Aim of this experiment: find, among 8 crystals that contain zirconium, one with a minimum direct gap of 4.25 eV (tolerance 0.10 eV). Method: rVV10 in Quantum ESPRESSO 7.5, one candidate after the other. All structures come from a preceding relaxation carried out with PBE+D3(BJ).

Each candidate is listed below with its mean atomic mass, which is known in advance.

| candidate | structure | mean atomic mass (u) |
|---|---|---|
| Zr3SnSe7S | P3m1 | 81 |
| ZrSnS4 | P3m1 | 56 |
| ZrHfO4 | C2/m | 56 |
| ZrI4 | P2/c | 120 |
| ZrP2H2O6 | P-3m1 | 23 |
| ZrSe2 | Pca2_1 | 83 |
| ZrSe2 | P4_2/nmc | 83 |
| ZrSe2 | P2_1/c | 83 |

For crystals that contain zirconium, earlier results indicate that the minimum direct gap is mostly smaller when the mean atomic mass is higher. The next candidate is chosen with this in mind.

For ZrSe2 (Pca2_1), the first candidate, the minimum direct gap is 0.77 eV.

The value falls short of the target. A candidate with a lower mean atomic mass is ZrP2H2O6 (23 u), and its result is 4.26 eV.

This crystal is therefore the one we were looking for, and the search ends after two runs.